Using MACE-MPA-0 in MACE 0.3.16, I went through 12 crystals of space group I4/mmm one at a time to find one with a density of 2.451 g/cm³, allowing 0.500 g/cm³. Here is the mean atomic mass for each candidate, which was known beforehand.

| candidate | mean atomic mass (u) |
|---|---|
| Na2Li4MnCl8 | 27 |
| K2Na2H3Cl | 20 |
| EuPd2Si2 | 84 |
| Fe12Pt2SiGe | 73 |
| HfTi2C3 | 52 |
| AgAs2 | 86 |
| PtRu2 | 132 |
| Sr4ZrHf2NbO12 | 54 |
| Ti2Cu | 53 |
| Pt3W | 192 |
| ErPt2Si2 | 123 |
| GeSn3Se4 | 93 |

In earlier results for crystals of space group I4/mmm, the density was mostly higher when the mean atomic mass was higher, which I used to pick the next candidate.

1. I started with Sr4ZrHf2NbO12, which gave 6.341 g/cm³.
2. Too high, so I moved to a lower mean atomic mass and tried K2Na2H3Cl, whose mean atomic mass is 20 u. The result was 1.494 g/cm³.
3. From a linear estimate based on the last two results, the target corresponded to a mean atomic mass of roughly 27 u. The closest remaining candidate was Na2Li4MnCl8, at 27 u, which gave 2.205 g/cm³.

With this crystal inside the tolerance, the search was complete after three runs.